**Searching among crystals of space group Pmm2 for a target formation energy**

We search among 12 crystals of space group Pmm2 for a crystal with a formation energy of -3.4798 eV/atom, within 0.1000 eV/atom. We calculate the formation energy for one candidate at a time with r2SCAN in the unnamed plane-wave code. We list the known mean atomic mass of the candidates below.

\begin{tabular}{lr}
\hline
candidate & mean atomic mass (u) \\
\hline
Ti2TaCu6Pt3 & 103.60 \\
MnFe2Ni6Pt3 & 92.00 \\
AlGaAsN & 46.41 \\
SrZr2PbO6 & 57.33 \\
Ga3InSbP3 & 67.33 \\
Ag5PdSn2 & 110.40 \\
ZrTiSn2O6 & 47.25 \\
In2NiCuAg4 & 97.92 \\
BaSrZrTiO6 & 46.00 \\
CuAu2Pd3Sn2 & 126.77 \\
NbWSiGe & 94.37 \\
BaSrTiPbO6 & 57.60 \\
\hline
\end{tabular}

In earlier results for crystals of space group Pmm2, crystals with a higher mean atomic mass mostly show a higher formation energy. The search relies on this trend. CuAu2Pd3Sn2 comes first, with a calculated formation energy of -0.2504 eV/atom. This is too high, so we turn to a crystal with a lower mean atomic mass: SrZr2PbO6, with a mean atomic mass of 57.33 u, gives -3.1321 eV/atom. From a straight line through the two most recent results, the target corresponds to a mean atomic mass of about 48.95 u. The closest remaining crystal is ZrTiSn2O6 (47.25 u), with a result of -2.5247 eV/atom. With ZrTiSn2O6, the value moves the wrong way, which shows that factors besides the mean atomic mass matter. We proceed with further candidates. Since the result is too high, the next candidate has a lower mean atomic mass. BaSrZrTiO6 (46.00 u) gives -3.4897 eV/atom. With this result inside the tolerance, the search identifies this crystal and concludes after four runs.